### A survey of crystals that contain zirconium for a target formation energy

Among 12 crystals that contain zirconium, we seek one whose formation energy is -0.45 eV/atom within 0.07 eV/atom, calculating candidates one by one with PBE in GPAW. From earlier work, the mean nearest-neighbour distance is available for each of the candidates, and is collected in the following table.

```
candidate,mean nearest-neighbour distance (Å)
ZrV (Cmmm),2.7915
Zr2HfTiSi4 (Pm),2.5758
ZrHf2TiCu4Si8 (I4mm),2.5337
ZrTiGe2O6 (I4mm),1.9562
ZrHf3Si4 (Pmm2),2.7201
ZrTa2C3 (C2/m),2.2522
ZrTiGe2O6 (P4/mmm),2.1147
CaZrNi6Si4 (P6/mmm),2.4322
Sr2ZrHfS6 (P-3m1),2.6743
SrZrO3 (Imma),2.1885
ZrRu (CsCl type),2.8280
ZrTa3Si4 (Pm),2.5326
```

Earlier results for crystals that contain zirconium show that those with a larger mean nearest-neighbour distance mostly have a higher formation energy, and this guides the choice of candidate.

First in line is ZrTiGe2O6 (P4/mmm), with a calculated formation energy of -1.99 eV/atom. The value lies below the target, and ZrHf2TiCu4Si8, whose mean nearest-neighbour distance of 2.5337 Å is larger, is tried next. The result is -0.47 eV/atom. As the value lies within the tolerance of the target, this crystal is the one sought, found after two runs.